To find a crystal among 11 crystals that contain zinc whose band gap equals 0.430 eV within 0.080 eV, we calculated the band gap candidate by candidate using LDA in Quantum ESPRESSO. Structural relaxation had been carried out separately with r2SCAN before the properties were computed.

For all candidates, the mean atomic mass is available in advance and is summarized below.

| candidate | mean atomic mass (u) |
|---|---|
| ZnPtTeSe (P4/mmm) | 116.8 |
| Zn2HgSe2S (Imm2) | 86.9 |
| Zn4Te3Se (I-42m) | 90.4 |
| MgSc4ZnSe8 (F-43m) | 64.4 |
| MgZn2O3 (Imm2) | 33.8 |
| ZnS (P3m1) | 48.7 |
| Zn3Cd2SeS4 (Cm) | 62.8 |
| HfZnAl2N4 (Pm) | 44.2 |
| Zn7CdO8 (P3m1) | 43.6 |
| ZnHgTeSe (R3m) | 118.1 |
| Y3ZnAg2 (P-3m1) | 91.3 |

The choice of candidates was guided by earlier results for crystals that contain zinc, in which a higher mean atomic mass mostly goes together with a smaller band gap.

We began with Y3ZnAg2, for which the calculation yields 0.000 eV.

As the value lies below the target, the search continued with Zn2HgSe2S, which has a lower mean atomic mass of 86.9 u and gives 0.173 eV.

This is below the target, so we turned to a crystal with a lower mean atomic mass, namely MgSc4ZnSe8 (64.4 u), which gives 0.386 eV.

This candidate is accordingly the crystal in question, which brought the search to an end.